The search covers 13 crystals that contain hafnium. The goal is a density of 10.09 g/cm³, within 0.20 g/cm³. One by one, candidates get a PBE calculation in VASP 6.6.1.

The mean atomic mass of every candidate is already known. The table lists it.

\begin{tabular}{lrr}
\hline
candidate & structure & mean atomic mass (u) \\
\hline
MgHf2 & P6/mmm & 127 \\
La3Hf2O3 & R3m & 103 \\
Hf3WSi2 & P-4m2 & 129 \\
HfB3N & R32 & 45 \\
La3Hf & Fm-3m & 149 \\
HfHCl3 & Pc & 57 \\
ScHf2 & P6\_3/mmc & 134 \\
Hf2O3 & P1 & 81 \\
Hf3TiN3 & P6/mmm & 89 \\
Hf2SnTe2 & P4/mbm & 146 \\
HfWSi3 & P3m1 & 89 \\
HfW & P6/mmm & 181 \\
Hf4Br & Cmmm & 159 \\
\hline
\end{tabular}

For crystals that contain hafnium, earlier results point one way. When the mean atomic mass is higher, the density is mostly higher too. That helps decide which candidate to try.

1. We start with Hf4Br. The result is 11.35 g/cm³.
2. Too high. ScHf2 has a lower mean atomic mass, namely 134 u, so it comes next. It gives 9.68 g/cm³.
3. A linear estimate points to a mean atomic mass near 140 u. The nearest remaining candidate is Hf2SnTe2, with 146 u. Its result is 9.97 g/cm³.

That is close enough to 10.09 g/cm³. The search among the crystals ends here.